# Finding the pressure that gives Ga2O3 (R-3c) a chosen lattice parameter a

This section searches for the pressure that gives Ga2O3 (R-3c) a lattice parameter a of 5.0545 Å, within 0.0020 Å, using PBE in ABINIT. The workflow can run calculations only at 0, 1.5, 3 and 6 GPa.

A first run at 3 GPa yields 5.0335 Å. The current value is too low. Since pressure usually shortens the lattice parameters, the next setting has to lie on the side that corrects this, which is 0 GPa. It gives 5.0553 Å. Since this is close enough to 5.0545 Å, within the tolerance, no further runs are needed. The search took two runs in total. An interpolation between the runs puts the exact value of 5.0545 Å at about 0.11 GPa.